Problem: which of 12 crystals of four elements has a formation energy of -0.602 eV/atom, within 0.100 eV/atom? The formation energy is calculated for one candidate at a time with SevenNet-l3i5 in SevenNet 0.13.0.

Already available for each candidate is its mean atomic mass, as listed here.

| candidate | structure | mean atomic mass (u) |
|---|---|---|
| Cd4TeSeS2 | Cm | 90.04 |
| Al3GaPb2O8 | P1 | 49.50 |
| Cs2ZrI3Br3 | R3m | 108.61 |
| Sr2PtTeO6 | I4/m | 59.39 |
| ZrHfGe2O8 | I-4 | 45.25 |
| GaInAsN | R3m | 68.37 |
| NiPt7Si4Ge4 | Pm | 114.19 |
| MgBePb2As4 | I-4 | 93.43 |
| Mg2ZnSiO5 | Cmme | 24.67 |
| ScZr2AgO6 | I-42m | 43.13 |
| Sr2ZrNbO6 | P4/mmm | 45.54 |
| SiSnPbC | P3m1 | 91.50 |

To guide the choice, we use a trend from earlier results for crystals of four elements: those with a higher mean atomic mass mostly have a higher formation energy.

The first candidate is Cs2ZrI3Br3, whose formation energy comes out as -1.579 eV/atom. Too low, then. Next is NiPt7Si4Ge4, whose mean atomic mass of 114.19 u is higher, and it yields -0.562 eV/atom. Since this crystal meets the target, the search is complete after two runs.